# Picking one of the crystals of space group P2/m by its formation energy

Here we search among crystals. There are 10 crystals of space group P2/m to choose from. We want a formation energy of -0.86 eV/atom (within 0.03 eV/atom). Each calculation uses the unnamed code with r2SCAN+rVV10 and covers one candidate.

We already know the mean atomic mass for every candidate. Here it is:

\begin{tabular}{lr}
\hline
candidate & mean atomic mass (u) \\
\hline
Ca4SnPbO8 & 43.87 \\
TaMoTe4 & 131.22 \\
In4Se3S3 & 79.24 \\
As4Te4SeS & 92.11 \\
TiTaAg2 & 111.14 \\
Bi4Te4SeS & 145.74 \\
TiTaNb2C4 & 57.83 \\
Sb4Te4SeS & 110.85 \\
HfPdTe4 & 132.55 \\
PtWTe4 & 148.22 \\
\hline
\end{tabular}

For crystals of space group P2/m, past results show a trend. When the mean atomic mass is higher, the formation energy is mostly higher as well. We let this guide the search.

The first candidate is TiTaAg2. Its formation energy comes out at 0.27 eV/atom. Above the target, so the next candidate should have a lower mean atomic mass. TiTaNb2C4, at 57.83 u, gives -0.84 eV/atom. This crystal is the one we were looking for.